Among 13 crystals of space group Pnma, we look for one with a band gap of 3.555 eV, within 0.100 eV, calculating each candidate separately with r2SCAN in VASP. For each candidate, the formation energy is already available from earlier calculations.

| candidate | formation energy (eV/atom) |
|---|---|
| BiSeCl | -0.763 |
| TiO2 | -3.297 |
| BaH2 | -0.638 |
| CsI3 | -1.137 |
| GaPbBO4 | -2.122 |
| Fe3C | 0.127 |
| CoGe | -0.084 |
| TlAgSe | -0.312 |
| YGaO3 | -3.047 |
| TaNiB2 | -0.663 |
| MoP | -0.602 |
| TlPbBr3 | -1.161 |
| AlIr | -0.719 |

Among crystals of space group Pnma, a higher formation energy mostly goes with a smaller band gap, according to earlier results. The search uses this to choose the next candidate.

1. The search begins with BaH2. Its band gap is 3.283 eV.
2. The value falls short of the target, so the next choice is BiSeCl, whose formation energy is lower at -0.763 eV/atom. Its result is 2.011 eV.
3. The rule of thumb did not hold for BiSeCl, whose result lies further from the target. The formation energy alone does not decide the outcome, and the search continues. To bring the value up, the search moves to a lower formation energy. With -2.122 eV/atom, GaPbBO4 is chosen, and it gives 3.640 eV.

The result is close enough to 3.555 eV, so this crystal is the one the search was looking for.